# Screening of crystals of space group Pmm2 that contain oxygen for a set maximum zone-centre phonon frequency without LO shift

Which of 14 crystals of space group Pmm2 that contain oxygen has a maximum zone-centre phonon frequency without LO shift of 595.91 cm⁻¹, within 8.00 cm⁻¹? The maximum zone-centre phonon frequency without LO shift is calculated with MACE-MPA-0+D3(BJ) in MACE, one candidate at a time.

Earlier calculations give the bulk modulus for each candidate, as listed below.

| candidate | bulk modulus (GPa) |
|---|---|
| Ca2ScNbO6 | 105.87 |
| KLaZr2O6 | 142.30 |
| MgSn5O6 | 51.47 |
| SrZr2PbO6 | 137.53 |
| LiInSn2O6 | 93.82 |
| ZrHfSeO3 | 90.62 |
| SrSn2PbO6 | 128.42 |
| Li2TaNbO6 | 118.28 |
| KLaHf2O6 | 153.87 |
| BaZr2PbO6 | 146.50 |
| BaHf2PbO6 | 160.82 |
| ZnSn3O4 | 41.76 |
| MgSn3O4 | 46.60 |
| BaSn2PbO6 | 128.43 |

In earlier results for crystals of space group Pmm2 that contain oxygen, crystals with a higher bulk modulus mostly show a higher maximum zone-centre phonon frequency without LO shift, and the candidates are chosen accordingly.

1. For the first candidate, Ca2ScNbO6, the result is 786.17 cm⁻¹.
2. Since the result is too high, ZnSn3O4 is chosen for its lower bulk modulus (41.76 GPa). It gives 529.46 cm⁻¹.
3. A straight line through the last two results puts the target at a bulk modulus of about 58.36 GPa. Of those left, MgSn5O6 comes nearest (51.47 GPa), and it gives 596.55 cm⁻¹.

This matches the target of 595.91 cm⁻¹ within the tolerance, and after three runs the crystal sought has been found.